Which of 12 crystals of four elements has a band gap of 1.1 eV, within 0.2 eV? Candidates were calculated one after another with HSE06@PBE in GPAW. Prior to these calculations, all structures were relaxed with PBEsol. For every candidate, the mean atomic mass is available beforehand, as listed below.

| candidate | structure | mean atomic mass (u) |
|---|---|---|
| NaTlSb2Se4 | C2/m | 98 |
| Na3LiH8N4 | C2 | 9 |
| Sr2ZrHfO6 | I4/m | 54 |
| HfZn2GeO6 | R3 | 48 |
| Cs2LiInCl6 | Fm-3m | 60 |
| CaMgAsBr | Pmm2 | 55 |
| Na2TaNbO6 | R3 | 42 |
| Li3TaNb2O9 | Cm | 35 |
| NbSn2BiO6 | Pmm2 | 64 |
| BeAg2SiO4 | Pc | 40 |
| K2AgSbCl6 | Fm-3m | 52 |
| Na4WMoO8 | F-43m | 36 |

The choice of the next candidate was based on earlier results for crystals of four elements, in which a higher mean atomic mass mostly accompanies a smaller band gap.

With Cs2LiInCl6 as the first candidate, the band gap is 4.3 eV. With the value above the target, we turned to NaTlSb2Se4, whose mean atomic mass is higher at 98 u, giving 0.6 eV. Next, NbSn2BiO6 was chosen for its lower mean atomic mass of 64 u, since the previous value was too low. It yields 2.5 eV. With the results in hand and the search rule applied, the wanted crystal is expected to have a mean atomic mass between 64 u and 98 u. Among the candidates not yet tried, none lies in that range, and the search therefore ends here. The closest value was found for NaTlSb2Se4, namely 0.6 eV.